**The biaxial strain in the (010) plane at which SiSn3O8 (Pmmm) reaches a target in-plane stress**

We determine the biaxial strain in the (010) plane at which SiSn3O8 (Pmmm) has an in-plane stress of 4.5 GPa. The tolerance is 0.9 GPa. Calculations use PET-OMat-S as implemented in UPET 0.3.1. Calculations are available only at -2, -1, +1 and +2 %.

Our first run uses +2 % and returns 8.3 GPa.

The result to date is too high. The next step follows from the fact that more stretching needs more tensile stress. Setting -1 % gives -4.9 GPa.

We draw a straight line through the last two results. It reaches the target at about +1.1 %. At +1 %, the nearest option, we obtain 4.4 GPa.

The target, 4.5 GPa, is thus met within the tolerance. In total the search took three runs.